To find which of 12 crystals that contain barium reaches an electronic permittivity of 3.95 within 0.10, the electronic permittivity is calculated for one candidate after another with PBEsol in the unnamed plane-wave code. The minimum direct gap of each candidate is known from previous calculations:

```json
[
  {"candidate": "BaSr3O4 (Pm-3m)", "minimum direct gap (eV)": 2.32},
  {"candidate": "BaCaSn2O6 (P4/mmm)", "minimum direct gap (eV)": 2.05},
  {"candidate": "BaZr2PbO6 (Fm-3m)", "minimum direct gap (eV)": 3.05},
  {"candidate": "BaF2 (P-62m)", "minimum direct gap (eV)": 6.36},
  {"candidate": "Ba3SeS2 (P-3m1)", "minimum direct gap (eV)": 2.06},
  {"candidate": "BaTiO3 (R-3)", "minimum direct gap (eV)": 3.63},
  {"candidate": "BaCaSn2O6 (Amm2)", "minimum direct gap (eV)": 1.89},
  {"candidate": "BaTiF6 (R-3m)", "minimum direct gap (eV)": 4.68},
  {"candidate": "BaZr2GeO6 (Pmm2)", "minimum direct gap (eV)": 3.35},
  {"candidate": "BaYSe2F (P4/mmm)", "minimum direct gap (eV)": 1.70},
  {"candidate": "Ba2TaBiO6 (C2/m)", "minimum direct gap (eV)": 2.44},
  {"candidate": "BaBr2 (Pnma)", "minimum direct gap (eV)": 4.11}
]
```

Among crystals that contain barium, a larger minimum direct gap mostly goes with a lower electronic permittivity, according to earlier results. The search uses this.

The search starts with BaYSe2F, which gives 5.82.

To bring the value down, BaTiO3 is taken next, with a larger minimum direct gap of 3.63 eV. It gives 4.96.

A linear estimate from the last two results gives a minimum direct gap of about 5.90 eV. The closest remaining candidate is BaF2 (6.36 eV), which yields 2.65.

Joining the last two results by a straight line, the target corresponds to a minimum direct gap near 4.82 eV. Next is BaTiF6, at 4.68 eV, giving 2.69.

This is too low, so the next candidate has a smaller minimum direct gap: BaBr2, with 4.11 eV. It gives 3.85.

This is the crystal that was looked for, after five runs.